Matching a target bulk modulus within crystals that contain carbon

Question: which of 15 crystals that contain carbon reaches a bulk modulus of 122.4 GPa, within 8.0 GPa? I compute candidates one by one using PET-OMat-S in UPET 0.3.1. For each candidate, the volume per atom is already known from earlier calculations:

| candidate | volume per atom (Å³) |
|---|---|
| Mg2Fe3Co3C2 (P4mm) | 10.901 |
| Si3C (Imm2) | 15.145 |
| SiSn3C4 (P-43m) | 14.710 |
| Nb2Cr2SiC3 (P3m1) | 11.273 |
| Zr8Al4CN3 (P-3m1) | 16.779 |
| ScRe2SiC (Cmcm) | 15.081 |
| V3CN2 (C2/m) | 8.861 |
| Zr2Hf4C5N (Pm) | 12.571 |
| AlMo3C2 (P6_3/mmc) | 12.417 |
| Ta3Nb2C5 (Immm) | 11.311 |
| Zr2HfCN2 (P3m1) | 12.300 |
| Ta2W3CN4 (P-6m2) | 10.716 |
| V4WCN4 (P3m1) | 9.119 |
| CrMoC2 (P4/mmm) | 9.686 |
| Nb5C2N3 (C2/m) | 11.277 |

I rely on a trend from earlier results for crystals that contain carbon: those whose volume per atom is larger mostly have a bulk modulus that is lower.

Starting with Zr2HfCN2, I obtain 232.0 GPa. Too high. I pick Si3C, with a larger volume per atom of 15.145 Å³, and get 124.9 GPa. That puts it within the tolerance of the target, so this is the crystal sought, found after two runs.